The aim was to find the share of Li replaced by Ag for which the density of LiBeP (P4/nmm) equals 2.85 g/cm³ to within 0.20 g/cm³. To this end, PBE calculations were run with GPAW. Runs are available at 0, 25, 50, 75 and 100 % only.

Initially, 100 % was used, and 5.56 g/cm³ was obtained. A value above the target was obtained in the first run, which used a setting at one end of the range. The search is therefore continued on the one remaining side, with 75 %. The result is 4.74 g/cm³.

A straight line through the last two runs reaches the target at about 17 %. The nearest available setting, 25 %, was used next and gave 2.95 g/cm³. The tolerance is met, and the search is concluded with three runs in total.

The runs are summarized below in chronological order.

| share replaced (%) | density (g/cm³) |
|---|---|
| 100 | 5.56 |
| 75 | 4.74 |
| 25 | 2.95 |